## Picking from crystals of three elements by maximum zone-centre phonon frequency without LO shift

Here the task is to find, among 10 crystals of three elements, a crystal whose maximum zone-centre phonon frequency without LO shift is 491 cm⁻¹, with a tolerance of 20 cm⁻¹. Each candidate is calculated separately with PBEsol, running the unnamed code.

I start from the mean nearest-neighbour distance of the candidates, which is known from earlier calculations:

```
candidate,structure,mean nearest-neighbour distance (Å)
Ba2PbO4,I4/mmm,2.259
Al2CuAg,P-6m2,2.610
Al5AsN4,I-4,1.957
MgSiN2,R-3m,1.985
TaWMo2,Heusler,2.742
BaPbO2,R-3m,2.297
Ta5W4Mo,P4/mmm,2.773
NaCdP,P6_3mc,2.632
Ag2SeBr6,Fm-3m,2.739
Ta3NbC4,I4/mmm,2.216
```

Within crystals of three elements, earlier results point to a trend: the mean nearest-neighbour distance and the maximum zone-centre phonon frequency without LO shift mostly move in opposite directions. I choose the next candidate with this in mind.

1. My first choice is Ba2PbO4, with a result of 557 cm⁻¹.
2. The result is too high. The next candidate should have a larger mean nearest-neighbour distance, so I take BaPbO2, with 2.297 Å, and obtain 496 cm⁻¹.

This is close enough to the target of 491 cm⁻¹, so I stop here with this crystal after two runs.